# Finding the biaxial strain in the (001) plane that gives Ga5SbAs2P2 (I-4m2) a chosen mean nearest-neighbour distance

This page records a search for the biaxial strain in the (001) plane at which the mean nearest-neighbour distance of Ga5SbAs2P2 (I-4m2) comes to 2.467 Å, with a tolerance of 0.002 Å. All runs use PBEsol in VASP. We can run calculations at 0, +1.2, +2.4 and +3.6 % and at no other settings.

The search begins with a run at 0 %, giving 2.434 Å.

As stretching a crystal usually moves its atoms apart, and the result so far is too low, +2.4 % is tried next. It yields 2.457 Å.

On a straight line through the two most recent points, the target would be met at about +3.4 %. The closest available setting, +3.6 %, gives 2.468 Å.

That is close enough to the target of 2.467 Å, and the search stops after three runs.